We want the density of TiTaNb2Cu4 (P4mm) to equal 9.696 g/cm³, within 0.040 g/cm³. The setting we vary is the pressure. Each run is a SevenNet-l3i5 calculation in SevenNet. Only the following settings can be chosen for a run: 0, 4, 8 and 16 GPa.

At 0 GPa, the first calculation yields 9.228 g/cm³.

The current value is too low. Here the physics helps, since pressure raises the density. The next setting is therefore 8 GPa. It gives 9.695 g/cm³. This is within the tolerance. So the search stops here.